## The mean nearest-neighbour distance of InAg3 (Cu3Au type) as a function of the pressure

Using UPET with PET-OMAD-S, we search for the pressure at which the mean nearest-neighbour distance of InAg3 (Cu3Au type) equals 2.928 Å to within 0.003 Å. Keep in mind that runs are possible at 0, 2.5, 5 and 7.5 GPa and at no other settings.

Our starting point is 7.5 GPa. There the result is 2.863 Å. The result is too low. Physics helps with the next choice here: pressure usually brings the atoms closer together. Following this, we move to 2.5 GPa, which gives 2.902 Å.

If we draw a straight line through the last two results, it meets the target near -0.8 GPa. We therefore run at 0 GPa, the closest available setting, and obtain 2.928 Å. That lies close enough to the target of 2.928 Å, and the search is complete after three runs.